Aim of this experiment: find, among 12 crystals that contain gallium, one with a formation energy of -0.62 eV/atom (tolerance 0.06 eV/atom). Method: MACE-MPA-0 in MACE 0.3.16, one candidate after the other. For each candidate, the volume per atom is known from previous calculations, as listed here.

```
candidate            volume per atom (Å³)
CeGaNi2As (I4mm)                    16.74
GaAlN2 (P-6m2)                      10.66
GaInCd4O6 (P2/m)                    13.59
GaCdCuO3 (P3m1)                     11.52
ScTaGa2Ag2 (Pmc2_1)                 17.77
Al3Ga2P5 (Cm)                       20.80
Ga2CdO4 (spinel)                    11.87
Ga6CoIr (Pmn2_1)                    16.81
Al2Ga2PN3 (P3m1)                    13.01
GaAlN2 (P4/mmm)                      9.09
Ga4Sb3P (P-43m)                     27.27
Mg2Al3GaO8 (Cm)                     10.34
```

Previous results for crystals that contain gallium suggest a rule we can use here: a larger volume per atom mostly comes with a higher formation energy. We pick candidates accordingly. We begin with GaCdCuO3. Result: -1.11 eV/atom. That is too low, so a crystal with a larger volume per atom is next: GaInCd4O6, with a volume per atom of 13.59 Å³. It gives -1.17 eV/atom. GaInCd4O6 does not follow the rule of thumb: its result lies further from the target. This shows that the volume per atom is not all that matters. The search continues. Since we are below the target, we move to a larger volume per atom. ScTaGa2Ag2, at 17.77 Å³, gives -0.17 eV/atom. The last two results, on a straight line, point to a volume per atom of roughly 15.89 Å³. Among those left, CeGaNi2As is closest (16.74 Å³). Result: -0.68 eV/atom. The search is complete: this is the crystal we were after, found after four runs.